Matching a target surface energy within films with (11-20) faces

Using PBEsol in GPAW, candidates among 12 films with (11-20) faces are calculated one by one until one has a surface energy within 0.06 J/m² of 0.72 J/m². The mean nearest-neighbour distance of each candidate is known from earlier calculations:

```
candidate         crystal structure    film  mean nearest-neighbour distance (Å)
Cs2GeCS(11-20)                P-6m2   3.6 Å                               2.7398
Al2AsP(11-20)                   R3m  17.8 Å                               2.3808
AlCuO2(11-20)              P6_3/mmc   4.3 Å                               1.8082
YAl2Ge2(11-20)                P-3m1   6.4 Å                               2.6153
FePdSi4(11-20)                 R-3m   7.5 Å                               2.3006
GeTe(11-20)                     R3m   8.3 Å                               2.7705
SiGeC(11-20)                   P3m1   8.2 Å                               1.9667
Ni2BiAs(11-20)                P-6m2   7.6 Å                               2.4145
YSi2(11-20)                  P6/mmm  10.2 Å                               2.5596
CdPbSe2(11-20)                 R-3m   8.3 Å                               2.6742
Hg2SeS(11-20)                  P3m1   8.5 Å                               2.5246
AlGaInAs3(11-20)               P3m1   6.2 Å                               2.4810
```

For films with (11-20) faces, earlier results suggest that a larger mean nearest-neighbour distance mostly comes with a lower surface energy. The candidates are picked with this in mind. For CdPbSe2(11-20), the first candidate, the calculation gives 0.37 J/m². The result lies below the target, so Ni2BiAs(11-20), whose mean nearest-neighbour distance is smaller at 2.4145 Å, is tried. It gives 0.94 J/m². A straight line through the last two results puts the target at a mean nearest-neighbour distance of about 2.5147 Å. Of the crystals left, Hg2SeS(11-20) comes nearest (2.5246 Å) and gives 0.18 J/m². The straight line through the last two points meets the target at a mean nearest-neighbour distance near 2.4464 Å. The candidate closest to this is AlGaInAs3(11-20) (2.4810 Å): 0.68 J/m². Match found. The search is complete after four runs.